You wanted to know what biaxial strain in the (0001) plane brings the density of C (R-3m) to 2.25 g/cm³, give or take 0.01 g/cm³. I ran rev-vdW-DF2 calculations in VASP to find out. We can run at -1.6, -0.8, 0, +0.8 and +1.6 %, but not at anything in between or beyond those.

Starting at -1.6 %, I obtained 2.30 g/cm³.

Because stretching a crystal usually lowers its density, a value that is too high tells you which side of the range to search. I therefore went to 0 % and got 2.21 g/cm³.

Fitting a straight line to the last two runs points to about -0.71 %. The run at -0.8 %, as close to that as the settings allow, gave 2.25 g/cm³.

That falls within the tolerance, so no further runs were needed.